# Finding the right pressure for the volume per atom of CaHfAl2O6 (R32)

At what pressure does the volume per atom of CaHfAl2O6 (R32) reach 9.670 Å³, within 0.030 Å³? Calculations with PBEsol in GPAW answer the question. The calculations could be run only at 0, 3, 6, 9 and 12 GPa.

A first run at 0 GPa returns 9.835 Å³. The result is too high. Basic physics says that pressure lowers the volume per atom. This makes 3 GPa the sensible next setting. It returns 9.689 Å³. This result is close enough to the target of 9.670 Å³. The search is over after two runs.